## Finding a suitable volume per atom among crystals of space group I4/m that contain oxygen

The question addressed here is which of 9 crystals of space group I4/m that contain oxygen reaches a volume per atom of 13.39 Å³, allowing a deviation of 0.08 Å³. Candidates were calculated singly with PBEsol in GPAW 26.7.0.

The known mean atomic masses of the candidates are as follows.

```
candidate  mean atomic mass (u)
Ca2ScVO6                     27
Sr2HfSnO6                    57
Sr2HfRuO6                    55
Sr2TiSnO6                    44
Sr2HfTiO6                    50
Lu2TiAlO6                    52
Sr2ScVO6                     37
Sr2ZrSnO6                    48
Sr2NbBiO6                    57
```

For crystals of space group I4/m that contain oxygen, earlier results indicate that the volume per atom is mostly larger where the mean atomic mass is higher. The choice of candidates follows this tendency.

Starting with Sr2HfRuO6, the result is 12.73 Å³. The value lies below the target. Sr2HfSnO6, whose mean atomic mass is higher at 57 u, is therefore calculated next and gives 13.39 Å³. The result falls within the tolerance, so this crystal is the one that was looked for, and the search ends after two runs.